For MnB2 (P6/mmm), which biaxial strain in the (0001) plane brings the mean nearest-neighbour distance to 1.9207 Å, within 0.0040 Å? We calculate it with PBEsol, using Quantum ESPRESSO 7.5. Any run has to use one of -3, -1.5, 0, +1.5 and +3 %. Settings in between are not available.

The first run, at -1.5 %, gives 1.8794 Å. The current value is too low, and stretching a crystal usually moves its atoms apart. So the next run uses +1.5 %. The result is 1.9199 Å. That is inside the tolerance. No further runs are needed.